At which biaxial strain in the (0001) plane does the mean nearest-neighbour distance of Sb2TeSeS (R3m) equal 2.8677 Å, within 0.0010 Å? r2SCAN+rVV10 calculations in VASP are used to answer this. Runs are available at -2.25, -1.5, -0.75 and 0 % and at no intermediate or further settings.

The run at 0 % is the first and gives 2.8750 Å.

Because stretching a crystal usually moves its atoms apart, a value that is too high indicates which side to search. The next setting was -0.75 %, and the result was 2.8682 Å.

This is within the tolerance, so the search ends after two runs.